The aim here is to find the biaxial strain in the (0001) plane that gives PtGeSe2S2 (P3m1) a density of 6.81 g/cm³, within 0.01 g/cm³. I ran the calculations with PBE+D3(BJ) in GPAW. The settings are limited to -3, -1.5, 0, +1.5 and +3 %, so any run has to use one of them.

At 0 %, the first run gave 6.76 g/cm³. The value so far is too low. Since stretching a crystal usually lowers its density, I moved to −3 %, which gave 6.85 g/cm³. Following a straight line through the last two runs leads to about −1.7 %. The nearest available setting, −1.5 %, gave 6.81 g/cm³. Since this lies within the tolerance, no further runs were needed. The search took three runs in total.